Our question concerns ScGaO3 (R32): what biaxial strain in the (0001) plane brings its mean nearest-neighbour distance to 2.0187 Å, give or take 0.0030 Å? To find out, we run r2SCAN calculations in the unnamed code. Keep in mind that runs are available only at -2.4, -1.2, 0, +1.2 and +2.4 %, so the answer has to be one of these values.

Our first run is at 0 %, and it comes out at 1.9933 Å.

Our current result is too low, and we know that stretching a crystal usually moves its atoms apart. This tells us which side of the range to search, and the next run, with +1.2 %, gives 2.0062 Å.

A linear estimate from the last two runs puts the target at roughly +2.4 %. The nearest setting available is +2.4 %, which gives 2.0200 Å.

This result is within the tolerance, which completes the search.

For reference, all of these runs are collected in the following table in the order they were made.

| strain (%) | mean nearest-neighbour distance (Å) |
|---|---|
| 0 | 1.9933 |
| 1.2 | 2.0062 |
| 2.4 | 2.0200 |